### A crystal with a chosen degree of spin polarisation near the Fermi level among crystals of space group P-31m

To identify which of 8 crystals of space group P-31m has a degree of spin polarisation near the Fermi level of 68.0 % within 4.0 %, we calculate the candidates one at a time with PBEsol in the unnamed code. For every candidate, the mean atomic mass is already known and appears in the following table.

```
candidate  mean atomic mass (u)
Fe2Ir7                    161.9
CaCo2O6                    28.2
Mn2Ir7                    161.7
CaIr2O6                    57.8
CaRh2O6                    38.0
Mn2ZnO6                    30.1
Co7Ni2                     58.9
Ni2Rh7                     93.1
```

In earlier results for crystals of space group P-31m, the degree of spin polarisation near the Fermi level is mostly lower where the mean atomic mass is higher. This guides which candidate we examine next.

For Mn2ZnO6, the first candidate, we obtain a degree of spin polarisation near the Fermi level of 100.0 %. The value exceeds the target, and we choose Co7Ni2, whose mean atomic mass is higher at 58.9 u. It gives 70.1 %. This crystal therefore matches the target of 68.0 %, and the search stops after two runs.